# Search among films with (110) faces that contain oxygen for a target minimum direct gap

Of 9 films with (110) faces that contain oxygen, which reaches a minimum direct gap of 4.3 eV, within 0.1 eV? Calculations with r2SCAN in the unnamed code answer this, one candidate at a time.

The mean nearest-neighbour distance of each candidate, known from earlier calculations, is listed below.

```
candidate          crystal structure                     film  mean nearest-neighbour distance (Å)
BeO(110)                    P4_2/mnm                   14.7 Å                               1.5903
SrZn2CdO4(110)                     –   9 Å, Sr at the surface                               2.1475
Th5Si5Se4O16(110)                  –  13 Å, Se at the surface                               1.8462
AlWO4(110)                      C2/m                    4.8 Å                               1.8299
ZrO2(110)                     P2_1/c                    7.3 Å                               2.0241
K2O(110)                antifluorite                    6.7 Å                               2.6765
HfO2(110)                     Pca2_1                    3.6 Å                               1.9755
Ba4P2O(110)                     Cmce                    6.5 Å                               2.7607
ScTaO4(110)                     P2/c                    7.3 Å                               1.8841
```

Among films with (110) faces that contain oxygen, those with a larger mean nearest-neighbour distance have mostly had a smaller minimum direct gap in earlier results, and the search uses this.

The first candidate is BeO(110), with a minimum direct gap of 6.1 eV.

This is too high, so the next candidate has a larger mean nearest-neighbour distance: HfO2(110), with 1.9755 Å. It gives 4.8 eV.

The last two results, joined by a straight line, suggest a mean nearest-neighbour distance of about 2.1237 Å. The nearest candidate still available is SrZn2CdO4(110) at 2.1475 Å. It gives 1.2 eV.

Drawing a straight line through the two most recent results points to a mean nearest-neighbour distance of roughly 1.9994 Å. Among the candidates left, ZrO2(110) lies closest, at 2.0241 Å, and its calculation returned 4.3 eV.

This meets the target within the tolerance, so the search ends here with this crystal.